**The effective hole mass across crystals of 5 elements: locating a target value**

Sequential WC calculations in GPAW 26.7.0 are used to identify, among 11 crystals of 5 elements, a crystal with an effective hole mass of 0.646 mₑ within 0.090 mₑ. Structural relaxation was performed with PBE before the property calculations. Earlier calculations give the band gap of each candidate:

```
candidate             band gap (eV)
KZrTiBiO6 (Cm)                3.014
LiZrTiBiO6 (Cm)               2.943
Al5GaIn6As2P10 (P1)           0.981
MgZnSiGeO6 (R3)               3.316
LiTaNbAgO6 (C2)               2.299
TaNbTl6Se4S4 (Cmm2)           1.864
AlGa2In3AsP5 (P1)             0.621
NaLiTaNbO6 (C2)               3.819
Na2LiGa3Se3S3 (P31c)          0.904
Al3GaB2AsP5 (Cm)              0.687
Al2GaIn3As4P2 (C2)            0.442
```

Candidates are ordered using a trend found earlier for crystals of 5 elements, in which a larger band gap mostly goes with a larger effective hole mass.

The first calculation, for LiTaNbAgO6, yields 2.467 mₑ. This is above the target, so the next candidate has a smaller band gap: Al2GaIn3As4P2, with a band gap of 0.442 eV. It gives 0.089 mₑ. A linear estimate in band gap gives about 0.877 eV. The best match left is Na2LiGa3Se3S3 (0.904 eV), with 0.455 mₑ. The last two points, taken as linear, give a band gap of about 1.145 eV for the target. The nearest remaining candidate, Al5GaIn6As2P10 with 0.981 eV, gives 0.202 mₑ. The value for Al5GaIn6As2P10 does not follow the expected dependence on band gap. The search proceeds with the remaining candidates. Since the result is too low, TaNbTl6Se4S4 is chosen next for its larger band gap (1.864 eV). Its calculation yields 0.616 mₑ. The crystal therefore matches the target of 0.646 mₑ within tolerance, after five runs.